# Finding the strain along [010] under uniaxial stress that gives ZnSiO3 (Imm2) the required minimum direct gap

The question is at which strain along [010] under uniaxial stress the minimum direct gap of ZnSiO3 (Imm2) reaches 2.41 eV, within 0.01 eV. We answer it with PBE calculations in SIESTA 5.4.2. For this question, the choice is limited to -3, -2, -1 and 0 %, since those are the only settings at which runs are possible.

The first run, at −1 %, gives 2.49 eV. Too high. One run is not enough to know which way to go, so the next run is at −2 %. It gives 2.58 eV. The last two runs suggest, by a straight line, a setting of about −0.1 %. At 0 %, the closest available, the result is 2.41 eV. That result is close enough to the target, and the search ends.